### Finding the biaxial strain in the (10-10) plane that gives AgBiSe2 (R-3m) the wanted density

Which biaxial strain in the (10-10) plane gives AgBiSe2 (R-3m) a density of 7.69 g/cm³, within 0.01 g/cm³? Calculations with PET-OMat-S in UPET 0.3.1 settle this. Only -0.8, 0, +0.8 and +1.6 % are available as settings for the runs.

The first run, at 0 %, gives 7.81 g/cm³. The current value is too high. Physics tells us that stretching a crystal usually lowers its density. On that basis we pick +1.6 % next and get 7.69 g/cm³. This meets the target of 7.69 g/cm³: +1.6 % gives 7.69 g/cm³, after two runs in all.